For AlInAs2 (P-4m2), which pressure gives a mean nearest-neighbour distance of 2.498 Å, within 0.001 Å? I find out by running SCAN calculations in VASP. I can only run the calculations at 0, 0.5, 1 and 2 GPa, so the answer must be picked from these settings.

The first calculation is at 0 GPa. It gives 2.510 Å.

The current result is too high. I use the fact that pressure usually brings the atoms closer together to choose the side, and run 0.5 GPa. The result is 2.504 Å.

The linear estimate from the last two runs is about 1.00 GPa. I use 1 GPa, the nearest available setting, which gives 2.498 Å.

This is within the tolerance of the target, so I stop here after three runs.

The table below lists all the runs I have just described, in the order in which I made them.

```
pressure (GPa),mean nearest-neighbour distance (Å)
0,2.510
0.5,2.504
1,2.498
```